Among 10 sheets that contain tantalum, one with a work function of 5.133 eV, within 0.030 eV, was sought. The work function was calculated for one candidate at a time with GPAW 26.7.0 at the PBE+D3(BJ) level.

For each candidate, the mean nearest-neighbour distance was determined in earlier calculations. These values are listed in the following table.

| candidate | form | mean nearest-neighbour distance (Å) |
|---|---|---|
| HfTaVSe6 | single layer | 2.569 |
| ZrHfTaSe6 | single layer | 2.634 |
| Ta2PdSe6 | 2 layers | 2.533 |
| TaS2 | parallel, S over a hollow | 2.470 |
| LiTa2S4 | single layer | 2.474 |
| ZrHf2TaSe8 | 2 layers | 2.637 |
| HfTaTe2S2 | 2 layers | 2.600 |
| TaNbPdS6 | single layer | 2.407 |
| ZrHfTaS6 | 2 layers | 2.500 |
| TaW3S8 | single layer | 2.415 |

For sheets that contain tantalum, it was found earlier that the work function is mostly smaller where the mean nearest-neighbour distance is larger. This trend is used in selecting candidates. The search was started with TaW3S8. Its work function was found to be 5.684 eV. Since the last result was too high, a candidate with a larger mean nearest-neighbour distance was taken. For Ta2PdSe6 (2.533 Å), 5.114 eV was obtained. The target of 5.133 eV is thus met within the tolerance, and the search is concluded after two runs.